I looked for the biaxial strain in the (11-20) plane that gives YZn3As2P (P-6m2) a minimum direct gap of 0.61 eV, allowing 0.01 eV either way. The calculations use LDA in GPAW 26.7.0. The available runs cover 0, +0.75, +1.5 and +2.25 % and nothing in between.

At +0.75 % the result is 0.64 eV. The result lies above the target. I do not yet know which way to go, so I try 0 %, which gives 0.67 eV. By a linear estimate from the last two runs, the target lies near +1.50 %. I run the closest available setting, +1.5 %, and get 0.61 eV. This result meets the target within the tolerance, and three runs were enough.